## Looking through crystals of space group Immm for a set value of shear modulus

Aim: find among 14 crystals of space group Immm one whose shear modulus is 60.2 GPa, within 4.0 GPa. Candidates are run one by one with PET-OMAD-S in UPET.

The table below gives the mean nearest-neighbour distance of every candidate, taken from earlier calculations.

```
candidate  mean nearest-neighbour distance (Å)
Ti2Nb3CN4                               2.1435
YIn4N5                                  2.3206
Sn3SbAs2                                2.8547
YSc2In2N5                               2.2729
Ca2MgPd2                                2.8125
Cs2PtS2                                 2.8081
Mg5Se4S                                 2.6727
W3GeO8                                  1.9329
NiCu2                                   2.4801
NbAl2C3                                 2.1500
NbPt2                                   2.7837
Ba3Se2S                                 3.2180
InTe                                    2.8877
SiSn3O8                                 1.9025
```

Previous results suggest that, for crystals of space group Immm, the shear modulus is mostly lower where the mean nearest-neighbour distance is larger. Candidates are picked with this in mind.

1. Starting with Mg5Se4S: 43.5 GPa.
2. Since that is too low, YIn4N5 is run next for its smaller mean nearest-neighbour distance (2.3206 Å). It gives 91.7 GPa.
3. Linear estimate from the last two results: a mean nearest-neighbour distance of about 2.5507 Å. The closest remaining candidate is NiCu2, at 2.4801 Å, which gives 61.0 GPa.

That matches the target of 60.2 GPa. Search closed after three runs.